Searching crystals of space group Pmmm for a target mean nearest-neighbour distance

Using PET-OMat-S in UPET, candidates from 10 crystals of space group Pmmm are calculated one after the other until one has a mean nearest-neighbour distance within 0.0200 Å of 2.7238 Å.

Already available for every candidate is the mean atomic mass, listed here.

| candidate | mean atomic mass (u) |
|---|---|
| Ti3TaSi4 | 54.6 |
| Rb2Ge2I3Cl3 | 80.3 |
| Cs2SnPbI3Cl3 | 107.9 |
| BaSrZrTiO6 | 46.0 |
| Mn3Fe2Co3 | 56.7 |
| NbCoNiRu | 77.9 |
| YIn3N4 | 61.2 |
| ZrTiSi2 | 48.8 |
| InNiAu2 | 141.9 |
| CuPd3 | 95.7 |

Previous data on crystals of space group Pmmm link a higher mean atomic mass to a larger mean nearest-neighbour distance in most cases, and that steers which candidate comes next.

1. The search starts with YIn3N4, whose mean nearest-neighbour distance comes out at 2.3604 Å.
2. Since this falls short, a candidate with a higher mean atomic mass is chosen: CuPd3 (95.7 u), which returns 2.6888 Å.
3. The linear estimate from the last two results is a mean atomic mass of about 99.4 u. Of the crystals left, Cs2SnPbI3Cl3, at 107.9 u, is nearest, and it gives 3.1702 Å.

Ending the search at this point. The runs made so far, read together with the search rule, place the mean atomic mass of the wanted crystal between 95.7 u and 107.9 u. No candidate left untried has a mean atomic mass in that interval. The nearest we came was CuPd3's value of 2.6888 Å.